We looked for the strain along [100] under uniaxial stress that brings the electronic permittivity of YbH2 (Pnma) to 4.83 (tolerance 0.01), calculating with PBEsol in VASP. Calculations can only be run at the following settings: -2, -1, 0, +1 and +2 %.

The first run, at 0 %, gives 4.80. This falls short of the target. To find the direction, a second run at −1 % was needed, and it gives 4.83. That falls within the tolerance, which ends the search after two runs.